# Searching crystals of space group R-3m for a crystal with a given net spin moment per atom

One candidate at a time, PBE calculations in GPAW 26.7.0 give the net spin moment per atom of 9 crystals of space group R-3m, until one reaches 0.18 μB within 0.03 μB. Before these calculations, all structures had been relaxed with PBEsol. Earlier calculations give the density of states near the Fermi level of each candidate, listed below.

| candidate | DOS within 0.2 eV of the Fermi level (states/eV per atom) |
|---|---|
| CoGe | 0.822 |
| CoAg | 1.038 |
| MgCoO2 | 0.647 |
| LiNiO2 | 0.592 |
| In2Fe3 | 0.831 |
| Co3Sn2Se2 | 0.527 |
| CoNiO2 | 0.582 |
| TiOF | 0.713 |
| Co3PtSiS2 | 0.727 |

The choice of candidate follows a trend from earlier results for crystals of space group R-3m: where the density of states near the Fermi level is higher, the net spin moment per atom is mostly larger as well.

The first candidate is Co3PtSiS2, with a net spin moment per atom of 0.36 μB. The result is too high, so the next candidate has a lower density of states near the Fermi level: LiNiO2, with 0.592 states/eV per atom. It gives 0.25 μB. Linear estimate from the last two results: a density of states near the Fermi level of about 0.506 states/eV per atom. Nearest candidate left: Co3Sn2Se2, with 0.527 states/eV per atom, giving 0.12 μB. Drawing a straight line through the last two results places the target near a density of states near the Fermi level of 0.557 states/eV per atom. Next is CoNiO2 (0.582 states/eV per atom), which gives 0.25 μB. The search ends without a match. Based on the results so far and the rule that guided the search, the wanted crystal should have a density of states near the Fermi level between 0.527 states/eV per atom and 0.582 states/eV per atom, but none of the untried candidates falls in this range. The closest result came from Co3Sn2Se2, with 0.12 μB.